Here is the search for a density of 6.2 g/cm³, within 0.3 g/cm³, among 11 crystals of space group Immm that contain carbon. The density was calculated for one candidate at a time, with PET-OMat-S in UPET. The table below lists each candidate together with its mean atomic mass, known beforehand.

| candidate | mean atomic mass (u) |
|---|---|
| Ta2NbC3 | 82 |
| Ti2TaC3 | 52 |
| HfTa2V2C5 | 70 |
| Hf2NbC3 | 81 |
| Hf2TaC3 | 96 |
| Zr2TiC3 | 44 |
| Nb3CN2 | 53 |
| Hf2TiC3 | 73 |
| Mg3NiC4 | 22 |
| Hf2VC3 | 74 |
| Sc3CoC4 | 30 |

Past results for crystals of space group Immm that contain carbon show the mean atomic mass and density rising together for the most part, with a higher mean atomic mass generally meaning a higher density. That shaped the order of the search. The first candidate was Hf2TiC3, with a density of 10.3 g/cm³. Being above the target, this pointed towards a lower mean atomic mass, so I took Ti2TaC3 next, with a mean atomic mass of 52 u, and got 8.2 g/cm³. Going by a straight line through the last two results, the target should lie at a mean atomic mass near 32 u. I chose Sc3CoC4 (30 u), the closest of those not yet tried, and got 4.5 g/cm³. Drawing a straight line through the two latest results gives about 40 u for the mean atomic mass. Zr2TiC3, at 44 u, is the nearest of the remaining crystals, and its result was 6.1 g/cm³. This crystal fits the target, so no further candidates needed checking.